Among 9 crystals of space group Cm that contain sulfur, I look for one whose minimum direct gap is 0.87 eV within 0.04 eV. Each candidate gets its own HSE06@PBE calculation in GPAW 26.7.0. The geometries come from a prior relaxation carried out with PBE+D3(BJ). The table below lists the mean atomic mass of each candidate, which is already known.

```json
[
  {"candidate": "GaInSeS", "mean atomic mass (u)": 74},
  {"candidate": "W4SeS7", "mean atomic mass (u)": 87},
  {"candidate": "In4Te2SeS", "mean atomic mass (u)": 103},
  {"candidate": "AlGa2InS6", "mean atomic mass (u)": 47},
  {"candidate": "GeSnSe2S2", "mean atomic mass (u)": 69},
  {"candidate": "Hf2SeS3", "mean atomic mass (u)": 89},
  {"candidate": "Hf3Se2S4", "mean atomic mass (u)": 91},
  {"candidate": "Ga8Te3Se3S2", "mean atomic mass (u)": 78},
  {"candidate": "In6Te2Se3S", "mean atomic mass (u)": 101}
]
```

For crystals of space group Cm that contain sulfur, earlier results link a higher mean atomic mass to a lower value of minimum direct gap in most cases. I pick candidates with this in mind.

I start with Ga8Te3Se3S2, which gives 1.28 eV. Above the target. A crystal with a higher mean atomic mass comes next, Hf3Se2S4 with 91 u, giving 1.79 eV. The rule of thumb fails for Hf3Se2S4: its result is further from the target. So the mean atomic mass does not settle it, and I keep searching. Since the value is too high, we choose In4Te2SeS, with a higher mean atomic mass of 103 u, and obtain 0.82 eV. A straight line through the last two results puts the target at a mean atomic mass of about 102 u. Of the candidates left, In6Te2Se3S comes nearest, with 101 u, and it gives 0.85 eV. With this crystal the search is complete after four runs.